Which of 8 crystals of space group Pn-3m has a band gap of 0.57 eV, within 0.03 eV? The band gap is calculated for one candidate at a time with WC in FLEUR. The crystal structures were relaxed beforehand with a different method, PBEsol.

The table below lists the mean atomic mass of each candidate, which is already known.

| candidate | mean atomic mass (u) |
|---|---|
| Hg3As2 | 150 |
| Cu2O | 48 |
| Mg3As2 | 45 |
| Sn3Sb2 | 120 |
| Na2O | 21 |
| In2O | 82 |
| Li2O | 10 |
| Cd3Sb2 | 116 |

For crystals of space group Pn-3m, earlier results give a useful rule: when the mean atomic mass is higher, the band gap is mostly smaller. The choice below follows this rule.

We start with Li2O, which gives 2.68 eV. The value exceeds the target, so a crystal with a higher mean atomic mass comes next. For Sn3Sb2, with 120 u, the result is 0.00 eV. Linear estimate: a mean atomic mass of about 97 u. Nearest candidate left: In2O, with 82 u. Result: 0.00 eV. To raise the result, we choose a lower mean atomic mass. The candidate Cu2O (48 u) gives 0.56 eV. The value is within the tolerance. This crystal is therefore the one sought, and the search ends after four runs.